This example shows how to search 11 mercury-doped crystals for a maximum gap near the Fermi level of 2.9 eV, to within 0.1 eV, by calculating the maximum gap near the Fermi level of one candidate at a time with r2SCAN in the unnamed plane-wave code.

The table below lists the distance to the site's neighbours of each candidate, taken from earlier calculations.

| candidate | crystal structure | defect | mean distance to neighbours (Å) |
|---|---|---|---|
| Zn2Cd2SeS3 | R3m | Hg-doped, cell of 48 atoms | 2.542 |
| GaCuSe2 | I-42d | Hg-doped, cell of 32 atoms | 2.624 |
| Mg2InPN4 | Pmn2_1 | Hg-doped, cell of 64 atoms | 2.318 |
| Cd2Si2As3P | C2 | Hg-doped, cell of 32 atoms | 2.634 |
| ZnMoO4 | P2/c | Hg-doped, cell of 24 atoms | 2.288 |
| AuPS4 | I-4 | Hg-doped, cell of 24 atoms | 2.565 |
| AlGa2In3P6 | P31m | Hg-doped, cell of 36 atoms | 2.517 |
| ZnF2 | rutile | Hg-doped, cell of 48 atoms | 2.261 |
| LaGaO3 | R-3c | Hg-doped, cell of 30 atoms | 2.198 |
| InS | Pnnm | Hg-doped, cell of 32 atoms | 2.690 |
| Ga2S3 | Cc | Hg-doped, cell of 40 atoms | 2.531 |

In earlier results for mercury-doped crystals, the distance to the site's neighbours and the maximum gap near the Fermi level mostly move in opposite directions, with a larger distance to the site's neighbours going with a smaller maximum gap near the Fermi level. This tells us which candidate to pick.

1. We start with Hg-doped GaCuSe2, whose maximum gap near the Fermi level comes out as 0.5 eV.
2. Too low. Following the rule of thumb, we move to a smaller distance to the site's neighbours and try Hg-doped LaGaO3 (2.198 Å), which gives 2.9 eV.

That falls within the tolerance, so the search among the crystals is complete.